This section seeks, among 10 crystals that contain fluorine, a crystal whose volume per atom equals 22.695 Å³ to within 0.300 Å³, with each candidate calculated in turn using PBE+D3(BJ) as implemented in VASP 6.6.1.

Each candidate's mean atomic mass is available beforehand and is given in the following table.

| candidate | structure | mean atomic mass (u) |
|---|---|---|
| MoPF | P-6m2 | 48.6 |
| AlAgNF | P3m1 | 42.0 |
| BiTeF | P6_3mc | 118.5 |
| LiSbNF | R3m | 40.4 |
| CuSbBr2F2 | P4mm | 63.9 |
| Ba2SnPbF8 | P4mm | 62.7 |
| CuAgF4 | P2_1/c | 41.2 |
| GeF2 | Pnma | 36.9 |
| SrBiS2F | P4/nmm | 75.9 |
| CdHgH2F2 | Cmmm | 58.8 |

Among crystals that contain fluorine, a higher mean atomic mass has mostly gone together with a larger volume per atom in earlier results, which provides a guide for the search.

For the first candidate, LiSbNF, the result is 14.241 Å³. The result is too low, so a candidate with a higher mean atomic mass is needed, and SrBiS2F, at 75.9 u, gives 22.575 Å³. This crystal thus meets the target of 22.695 Å³, which concludes the search.